Sought: the share of Mg replaced by Pb at which CaMgGe (half-Heusler) has a lattice parameter a of 6.984 Å, within 0.020 Å. Calculations with PBE in the unnamed code. Runs are possible only at 0, 25, 50, 75 and 100 %.

At 75 %: 7.089 Å. The result is too high, but a single run does not give the direction. At 50 %: 6.990 Å. That matches 6.984 Å within tolerance, and the search stops here, after two runs.